Using PBEsol in VASP 6.6.1, we search for the pressure that gives Al8Co3Ni2Cu3 (Pmm2) a lattice parameter b of 5.768 Å, within 0.009 Å. The settings available for the runs were 0, 5, 10 and 20 GPa, and no others.

Starting with 20 GPa, we get 5.581 Å. The value so far is too low. Since pressure usually shortens the lattice parameters, the next setting should lie on the side that corrects this, so we try 10 GPa, which gives 5.667 Å.

Drawing a straight line through the last two results, we expect the target at about -1.7 GPa. The nearest setting we can use is 0 GPa. It gives 5.771 Å. This run, at 0 GPa, gives 5.771 Å and meets the target, so we stop after three runs.